This memo records a search among 11 cadmium-doped crystals for a substitution energy of 0.46 eV within 0.10 eV, calculating one candidate at a time with r2SCAN in the unnamed plane-wave code.

Known distances to the site's neighbours of the candidates, from earlier calculations, are as follows.

```
candidate	crystal structure	defect	mean distance to neighbours (Å)
Al	hcp	Cd-doped, cell of 48 atoms	2.88
Cu2AgPS4	I-42m	Cd-doped, cell of 32 atoms	2.53
AlAs	rock salt	Cd-doped, cell of 32 atoms	2.76
TiAl5Ru6	Cmmm	Cd-doped, cell of 36 atoms	2.67
ZrZn2	cubic Laves	Cd-doped, cell of 24 atoms	2.67
Si2N2O	Cmc2_1	Cd-doped, cell of 40 atoms	2.12
Zn2Al7	P-31m	Cd-doped, cell of 27 atoms	2.87
CuBC4N4	P-43m	Cd-doped, cell of 40 atoms	2.16
Al5Ni3	C2/m	Cd-doped, cell of 32 atoms	2.72
Co	fcc	Cd-doped, cell of 27 atoms	2.58
GaAgO2	Pna2_1	Cd-doped, cell of 32 atoms	2.16
```

The choice of candidate follows a trend seen in earlier results for cadmium-doped crystals. There, a larger distance to the site's neighbours mostly comes with a lower substitution energy.

The search starts with Cd-doped TiAl5Ru6, which gives 3.07 eV. Since the value exceeds the target, Cd-doped Zn2Al7 is chosen next for its larger distance to the site's neighbours of 2.87 Å. Result: 0.50 eV. This crystal is the one sought. The search is complete.